At what biaxial strain in the (001) plane does the density of CdGeP2 (I-42d) reach 4.419 g/cm³, within 0.007 g/cm³? Calculations with HSE06 in VASP answer the question. Runs were possible at a fixed set of values, namely 0, +1.5, +3 and +4.5 %.

At +3 %, the first calculation yields 4.457 g/cm³. The value stands too high at this point. Because stretching a crystal usually lowers its density, the right move is clear. The search goes to +4.5 %. There it finds 4.416 g/cm³. This result is close enough to the target of 4.419 g/cm³. The search is over after two runs.